## Locating a desired shear modulus among crystals that contain phosphorus

Using PET-MAD-S 1.6+D3(BJ) in UPET, the shear modulus was computed candidate by candidate to find, among 11 crystals that contain phosphorus, one at 23.40 GPa within 0.70 GPa.

Prior calculations supplied the formation energy for the candidates, which is tabulated as follows.

<table>
<tr><th>candidate</th><th>structure</th><th>formation energy (eV/atom)</th></tr>
<tr><td>AlGa4Sb3AsP</td><td>P1</td><td>-0.3015</td></tr>
<tr><td>Ta2Nb4AsP5</td><td>Imm2</td><td>-1.0582</td></tr>
<tr><td>In3As2P</td><td>P3m1</td><td>-0.3604</td></tr>
<tr><td>Ga2In2Sb2AsP</td><td>P1</td><td>-0.2826</td></tr>
<tr><td>Al5As3P2</td><td>I-4m2</td><td>-0.6397</td></tr>
<tr><td>Al2SbP</td><td>R3m</td><td>-0.3746</td></tr>
<tr><td>Ga3SbAsP</td><td>Imm2</td><td>-0.3471</td></tr>
<tr><td>Al2InAsP2</td><td>P3m1</td><td>-0.5504</td></tr>
<tr><td>In2SbP</td><td>R3m</td><td>-0.2273</td></tr>
<tr><td>AlIn2As2P</td><td>Cm</td><td>-0.4494</td></tr>
<tr><td>AlIn2AsP2</td><td>Cm</td><td>-0.4443</td></tr>
</table>

For crystals that contain phosphorus, earlier results indicated that the shear modulus was mostly lower when the formation energy was higher. The choice of candidates followed this trend.

We began with Al2SbP, which gave 33.84 GPa. The result exceeded the target, so a candidate with a higher formation energy was calculated next. For Ga2In2Sb2AsP, with -0.2826 eV/atom, the result was 30.12 GPa. Since the value exceeded the target, the next candidate was chosen with a higher formation energy. The calculation for In2SbP (-0.2273 eV/atom) yielded 23.74 GPa. The search among crystals ended here, as this candidate matched the target within the tolerance.